In this example, the question is which of 14 crystals of space group Pm has a longitudinal speed of sound of 3.933 km/s, within 0.200 km/s. We calculate the longitudinal speed of sound for one candidate at a time, using PET-OMat-S in UPET 0.3.1.

Earlier calculations give the mean nearest-neighbour distance of each candidate, listed in the table below.

| candidate | mean nearest-neighbour distance (Å) |
|---|---|
| GaAuTeS | 2.49 |
| CaY2Te3Se | 3.00 |
| NiPd3SiGe3 | 2.45 |
| Si2Ge5C5 | 1.90 |
| Nb3IrSi4 | 2.53 |
| Al5GaSb3As2P | 2.53 |
| Cd3Pt3SnSb | 2.73 |
| Cd5Te3SeS | 2.72 |
| HfTiNb2Si4 | 2.52 |
| MgCu3O4 | 1.95 |
| Ir4Si3Ge | 2.44 |
| PdPtSiGe | 2.48 |
| Al2GaInSb4 | 2.71 |
| Ni3PdSi3Ge | 2.33 |

Since earlier results for crystals of space group Pm show that a larger mean nearest-neighbour distance mostly comes with a lower longitudinal speed of sound, the mean nearest-neighbour distance gives us a hint about where to look.

We begin with Ir4Si3Ge. Its calculated longitudinal speed of sound is 4.858 km/s. The value lies above the target. A crystal with a larger mean nearest-neighbour distance is therefore next: Al2GaInSb4, whose mean nearest-neighbour distance is 2.71 Å. It gives 4.014 km/s. That value is close enough to the target of 3.933 km/s, and this crystal is the one the search was after. It took two runs.